Using SevenNet-l3i5 in SevenNet, runs at several settings of the biaxial strain in the (0001) plane are made until the in-plane stress of CoCu5Sn6 (R-3) lies within 0.3 GPa of -1.5 GPa. Calculations are available only at -3, -1.5, +1.5 and +3 %.

We start at +1.5 %, which gives 1.7 GPa. The value so far is too high. Since more stretching needs more tensile stress, the next setting is -3 %, which gives -3.3 GPa.

The last two runs, joined by a straight line, point to about -1.4 %. At -1.5 %, the nearest available setting, the result is -1.7 GPa. The result lies within the tolerance, so the search stops here.